### Adjusting pressure to set the change in volume per atom of Ta2NbVO10 (Amm2)

The question was at which pressure the change in volume per atom of Ta2NbVO10 (Amm2) reached -10.3 %, within 0.6 %. It was answered with PBE calculations in SIESTA 5.4.2. Runs were available for 5, 10, 15 and 20 GPa, and only for these.

Starting at 5 GPa, the calculation returned -5.7 %. The first run used a setting at one end of the range and gave a value that was too high. The search therefore moved to the only side left and tried 10 GPa, which gave -10.2 %. This was within the tolerance, and the search ended after two runs.